For WMoO4 (P-6m2), I searched for the biaxial strain in the (0001) plane that brings the band gap to 1.135 eV ± 0.060 eV. All runs used G0W0@PBE in ABINIT. The crystal structures were relaxed beforehand with PBE+D3(BJ). The available settings are limited to -3, -2, -1 and 0 %, and I have no runs at any other value.

At -3 %, the first result was 1.872 eV. Because the first result was too high at the extreme setting, only one side of the range is left to search. I took -2 % next and obtained 1.595 eV. From a straight line through the last two runs I expected the target near -0.3 %. The run at 0 %, the nearest setting, gave 1.013 eV. With the target between -2 % and 0 %, the next run was at -1 %. The result was 1.317 eV. This search stops without a setting that meets the tolerance. The target of 1.135 eV falls between the results of the adjacent settings -1 % and 0 %, and neither is close enough. The best available is 0 %, which gave 1.013 eV. A linear estimate between them places the target at about -0.4 %.

I summarize the runs in the table that follows, keeping the order in which they were run.

| strain (%) | band gap (eV) |
|---|---|
| -3 | 1.872 |
| -2 | 1.595 |
| 0 | 1.013 |
| -1 | 1.317 |